**Looking through crystals of space group C2/m for the right effective electron mass**

The question was which of 11 crystals of space group C2/m had an effective electron mass of 0.45 mₑ, within 0.03 mₑ. We calculated the effective electron mass one candidate at a time, with optB88-vdW in VASP 6.6.1. Before any of this, the crystal structures had been relaxed with PBEsol. Here is the band gap for each candidate, as known from earlier calculations.

| candidate | band gap (eV) |
|---|---|
| ScGaO3 | 4.08 |
| Lu2Sn2O7 | 2.61 |
| Lu2Pb2O7 | 1.13 |
| ScInN2 | 1.50 |
| Lu2C2O7 | 4.18 |
| Al2O3 | 4.70 |
| Sr2ZrHfO6 | 3.88 |
| Hf3SiO8 | 2.79 |
| Sc3Al2N5 | 0.54 |
| LuAl2GaO6 | 3.80 |
| SiGe3O8 | 2.20 |

For crystals of space group C2/m, earlier results suggested that when the band gap was larger, the effective electron mass was mostly larger too. That steered the choice. The search began with Sc3Al2N5, at 0.33 mₑ. The value was too low. Next came ScInN2, a crystal with a larger band gap (1.50 eV), and it gave 0.47 mₑ. So this crystal was the one, and the search ended.